This section describes a search among 14 films that contain zinc for an ionisation energy of 5.223 eV, within a tolerance of 0.040 eV. Each candidate was calculated in turn with LDA as implemented in CP2K. The crystal structures used here had been relaxed beforehand with r2SCAN. Earlier calculations give the band gap of every candidate. These values are collected in the table below.

```
candidate,crystal structure,film,band gap (eV)
Zn5SeS4(100),Imm2,5.7 Å,2.283
Zn2Cd2HgS5(11-20),R3m,8.0 Å,1.572
ZnO(110),zinc blende,6.4 Å,1.345
ZnHg4Te5(11-20),R3m,6.8 Å,1.008
ZnSiP2(110),I-42d,5.7 Å,0.270
ZnCd2Se2S(100),I-4m2,8.4 Å,1.413
ZnAsS(010),Pnma,7.4 Å,0.329
Zn5TeS4(100),I-4m2,5.9 Å,1.383
MgZn2Te3(11-20),P3m1,4.4 Å,2.595
MgZnO2(010),Cm,6.5 Å,2.007
ZnS(11-20),R3m,7.6 Å,2.494
ZnCdHgTe3(100),Imm2,9.0 Å,1.136
Zn2CdSe3(11-20),P3m1,4.1 Å,2.212
MgZn2Se3(11-20),P3m1,4.1 Å,2.490
```

Among films that contain zinc, a larger band gap mostly goes with a higher ionisation energy, according to earlier results. This guides which candidate to try next.

1. Starting with Zn2CdSe3(11-20), we obtain an ionisation energy of 5.922 eV.
2. The value lies above the target. A crystal with a smaller band gap is therefore next: ZnHg4Te5(11-20), whose band gap is 1.008 eV. It gives 5.152 eV.
3. From the last two results, a straight line suggests a band gap of about 1.119 eV. The nearest candidate still available is ZnCdHgTe3(100), with 1.136 eV, and its result is 5.226 eV.

That matches the target of 5.223 eV, so this is the crystal sought, found after three runs.